We search 14 crystals that contain titanium for one whose formation energy equals -0.671 eV/atom within 0.050 eV/atom. Each candidate in turn gets a calculation with PET-OMat-S in UPET 0.3.1. The following table collects the mean nearest-neighbour distance of the candidates, as earlier calculations give it.

```json
[
  {"candidate": "Ti3Co7Mo3", "structure": "R3m", "mean nearest-neighbour distance (Å)": 2.48},
  {"candidate": "TiMoCN", "structure": "P4/mmm", "mean nearest-neighbour distance (Å)": 2.14},
  {"candidate": "Ti3Ta3Si2C4", "structure": "P3m1", "mean nearest-neighbour distance (Å)": 2.24},
  {"candidate": "Zr2Ti3", "structure": "R-3m", "mean nearest-neighbour distance (Å)": 2.82},
  {"candidate": "TiTa2VC4", "structure": "Pmmm", "mean nearest-neighbour distance (Å)": 2.18},
  {"candidate": "TiMoC2", "structure": "P-3m1", "mean nearest-neighbour distance (Å)": 2.21},
  {"candidate": "Ti3Al6Ni2W", "structure": "P2/m", "mean nearest-neighbour distance (Å)": 2.57},
  {"candidate": "TiNiSi2Ge2", "structure": "C2", "mean nearest-neighbour distance (Å)": 2.54},
  {"candidate": "Ti3TlC", "structure": "Pm-3m", "mean nearest-neighbour distance (Å)": 2.31},
  {"candidate": "NaTiNCl", "structure": "R3m", "mean nearest-neighbour distance (Å)": 2.35},
  {"candidate": "Ti4AlCuSe8", "structure": "F-43m", "mean nearest-neighbour distance (Å)": 2.43},
  {"candidate": "TiNi", "structure": "P2_1/m", "mean nearest-neighbour distance (Å)": 2.54},
  {"candidate": "TiVP2", "structure": "Imm2", "mean nearest-neighbour distance (Å)": 2.43},
  {"candidate": "TiCu4W", "structure": "F-43m", "mean nearest-neighbour distance (Å)": 2.55}
]
```

Among crystals that contain titanium, a larger mean nearest-neighbour distance mostly goes with a higher formation energy, as earlier results show. The search uses this to choose its candidates.

For Ti3Co7Mo3, the first candidate, the calculated formation energy is -0.178 eV/atom. The result lies above the target. We therefore turn to TiMoC2, whose mean nearest-neighbour distance of 2.21 Å is smaller, and obtain -0.233 eV/atom. Too high, so we pick a crystal with a smaller mean nearest-neighbour distance, namely TiMoCN at 2.14 Å. It yields -0.653 eV/atom. So the search ends here, with the crystal it looks for.